Our candidates are 13 crystals of space group Cm. The goal is a minimum optical phonon frequency of 32.2 cm⁻¹, within 5.0 cm⁻¹. Each calculation uses PET-OMat-S in UPET and covers one crystal. First, the bulk modulus of every candidate. Earlier calculations give these values:

\begin{tabular}{lr}
\hline
candidate & bulk modulus (GPa) \\
\hline
Ta2WMo2 & 233.85 \\
Mg2Cd2TeSe3 & 41.55 \\
Ga3In2SbAs4 & 50.91 \\
Al5InP6 & 78.00 \\
WMo6C7 & 350.29 \\
CrAlB3 & 212.27 \\
SiGe4Sn5 & 45.25 \\
Mn5Fe5Si2B4 & 196.10 \\
GaB4P5 & 128.30 \\
IrTeS & 94.24 \\
Si7Sn5 & 55.81 \\
Al6SbN5 & 98.40 \\
Al4SbAsP2 & 67.61 \\
\hline
\end{tabular}

We can lean on earlier results for crystals of space group Cm. In those, crystals with a higher bulk modulus mostly had a higher minimum optical phonon frequency. The choice follows this trend.

We start with Mn5Fe5Si2B4. The result is 169.8 cm⁻¹. The result is too high. We move to a lower bulk modulus and take Mg2Cd2TeSe3 (41.55 GPa). It gives 35.7 cm⁻¹. That is close enough to 32.2 cm⁻¹. This crystal is the one we wanted.